A crystal with a density of 7.12 g/cm³, to within 0.08 g/cm³, is to be found among 8 crystals that contain oxygen. Each candidate is calculated in turn with WC in SIESTA. Below, the mean atomic mass, already known for every candidate, is listed.

| candidate | mean atomic mass (u) |
|---|---|
| BaMoO3 (cubic perovskite) | 56.3 |
| LiCu7O4 (P2/m) | 43.0 |
| BaSrPb2O6 (Imm2) | 73.5 |
| BaCaHf2O6 (Fm-3m) | 63.0 |
| Ba3Ti2SnO9 (P4/mmm) | 51.4 |
| ZrSnPb2O6 (P4/mmm) | 72.0 |
| SrCaZr2O6 (I-42m) | 40.6 |
| LaTaO4 (P2/c) | 64.0 |

In the earlier results for crystals that contain oxygen, the density was mostly higher for crystals whose mean atomic mass is higher. This trend guided the order in which candidates were examined.

First, BaSrPb2O6 is calculated, giving a density of 7.77 g/cm³. Since the value is too high, a candidate with a lower mean atomic mass is chosen. LaTaO4 (64.0 u) gives 7.80 g/cm³. Contrary to the rule of thumb, LaTaO4 lies further from the target. The mean atomic mass alone therefore does not decide the result, and the search goes on. With the result too high, BaMoO3 is taken next, as its mean atomic mass of 56.3 u is lower. It gives 7.16 g/cm³. The target of 7.12 g/cm³ is matched within the tolerance by this crystal, and the search was closed after three runs.